Among 13 crystals of space group P-3m1 that contain oxygen, one with a band gap of 2.575 eV to within 0.100 eV was sought. Candidates were calculated one at a time with PBE in VASP.

The formation energy of each candidate, known from earlier calculations, is listed in the following table.

| candidate | formation energy (eV/atom) |
|---|---|
| ScAl3O6 | -3.07 |
| Mg3TeO2 | -1.63 |
| ScAlAg2O4 | -2.08 |
| LuScGa2O6 | -2.73 |
| YScIn2O6 | -2.48 |
| Sr3Zr2HfO9 | -3.31 |
| Sr3Ti2SnO9 | -2.83 |
| SrNbAl2O6 | -2.61 |
| Gd2O3 | -3.44 |
| K3Cr2AgO8 | -1.81 |
| LaYAl2O6 | -3.16 |
| SrAl2SnO6 | -2.35 |
| Ti2AlIn3O9 | -2.01 |

For crystals of space group P-3m1 that contain oxygen, earlier results indicate that the band gap is mostly smaller where the formation energy is higher. This relation was used to choose candidates.

The search opens with LaYAl2O6, whose band gap comes out at 3.409 eV.

The value lies above the target. The search therefore moves to Sr3Ti2SnO9, whose formation energy of -2.83 eV/atom is higher, and obtains 2.481 eV.

This matches 2.575 eV within the tolerance, and the search ends with this crystal.